Here is how I searched 10 crystals that contain zirconium for a volume per atom of 25.5 Å³, to within 0.6 Å³. Each candidate was calculated separately with r2SCAN+D3(BJ) in the unnamed plane-wave code.

For guidance I used the known mean atomic mass of each candidate, given in this table.

\begin{tabular}{lr}
\hline
candidate & mean atomic mass (u) \\
\hline
SrZrAl2O6 (P4/mmm) & 33 \\
Zr3HfO8 (Immm) & 48 \\
ZrHf3Se12 (Cm) & 98 \\
Zr3CN2 (C2/m) & 52 \\
Zr3HfO8 (P-42m) & 48 \\
ZrHf3Te5Se3 (Cm) & 125 \\
ZrMoN2 (P-3m1) & 54 \\
Zr2Se3S (P2\_1) & 75 \\
ZrTiSe5S (Pm) & 71 \\
ZrHfSn2S8 (Pm) & 64 \\
\hline
\end{tabular}

For crystals that contain zirconium, previous results suggest that a higher mean atomic mass tends to mean a larger volume per atom, and I picked candidates accordingly.

First up was SrZrAl2O6, at 9.9 Å³.

As the last result was too low, the search moved to a higher mean atomic mass and took ZrHf3Se12 (98 u), giving 23.7 Å³.

Too low. Next I took ZrHf3Te5Se3, whose mean atomic mass is higher (125 u), and got 29.1 Å³.

In short, the search is over and nothing matched. The rule behind the search, together with what I have seen so far, puts the wanted mean atomic mass between 98 u and 125 u. Not one of the candidates left to try lies between those values. Across three runs, the closest I came was ZrHf3Se12, at 23.7 Å³.